**Search among crystals of space group R3m by volume per atom**

A volume per atom of 25.6 Å³, within 0.7 Å³, is the target for a search among 11 crystals of space group R3m. Each candidate is calculated in turn with rev-vdW-DF2 in CP2K 2026.2.

The mean atomic mass is already known for each candidate and is listed below.

```
candidate  mean atomic mass (u)
ScInAsCl                  67.54
Ge4Se3S                   69.94
AlIn4N5                   55.63
GeSnSe2                   87.32
B2PN                      16.65
GeSnS2                    63.86
Ge2BiSbS5                 70.70
GeSnTe2                  111.63
Hg2TeS                   140.21
ScZnInO4                  41.31
AlIn4Sb5                 109.51
```

For crystals of space group R3m, earlier results indicate that the volume per atom is mostly larger where the mean atomic mass is higher. Candidates are chosen accordingly. The first candidate is Ge4Se3S, with a calculated volume per atom of 23.3 Å³. As the last value lies below the target, GeSnSe2, with a higher mean atomic mass of 87.32 u, follows. It yields 26.0 Å³. The crystal sought is thereby found, and no further candidates are examined.